At what biaxial strain in the (001) plane does the density of Na2AlInSi4O12 (C2) reach 3.714 g/cm³, within 0.010 g/cm³? This is determined by calculations with PET-MAD-S 1.6 in UPET. The runs are restricted to the settings -1.2, 0, +1.2 and +2.4 %. Intermediate values cannot be computed.

Starting at 0 %, the result is 3.778 g/cm³. It is known that stretching a crystal usually lowers its density. With the current value too high, this points to +2.4 % as the next setting, which gives 3.642 g/cm³.

A linear estimate through the two latest runs gives about +1.1 %. The run at the nearest setting, +1.2 %, yields 3.709 g/cm³. This result, 3.709 g/cm³ at +1.2 %, meets the target of 3.714 g/cm³. The search ends after three runs.

The table below records each run in the order performed.

```
strain (%)	density (g/cm³)
0	3.778
2.4	3.642
1.2	3.709
```